Target minimum direct gap in crystals of space group P3m1 that contain selenium: a candidate search

A minimum direct gap of 0.482 eV, with a tolerance of 0.060 eV, is to be found among 15 crystals of space group P3m1 that contain selenium. Each candidate is calculated separately with PBEsol in GPAW 26.7.0.

From earlier calculations, formation energy is available for every candidate and is given in the table below.

```
candidate      formation energy (eV/atom)
ZnBeCd4Te4Se2                      −0.383
ZnCd5SeS5                          −0.635
MgZnSe2                            −0.921
Pb3TeSeS                           −0.472
Zn3TeSe2                           −0.550
BeCd2Te2Se                         −0.308
Zn5PbSe6                           −0.574
CaZnSe2                            −1.091
Be2Cd4Se3S3                        −0.588
CaZnTeSe                           −1.006
MgZn2Se3                           −0.835
Mg3Zn3Se5S                         −0.940
Mg4Se3S                            −1.266
Cd6Te5Se                           −0.402
NaSbTeSe                           −0.322
```

Previous results on crystals of space group P3m1 that contain selenium were used as a guide. For these, a higher formation energy has mostly been accompanied by a smaller minimum direct gap.

For CaZnSe2, taken as the first candidate, 1.347 eV is obtained. As the result is above the target, ZnCd5SeS5 was chosen next for its higher formation energy (−0.635 eV/atom). This gives 0.701 eV. A linear estimate from the last two results places the target near a formation energy of −0.480 eV/atom. The closest remaining candidate is Pb3TeSeS, at −0.472 eV/atom, which gives 0.295 eV. From a straight line through the two most recent results, a formation energy of about −0.547 eV/atom is expected to meet the target. Zn3TeSe2, with −0.550 eV/atom, is nearest among those left and yields 0.474 eV. This crystal meets the tolerance and is the one that was looked for.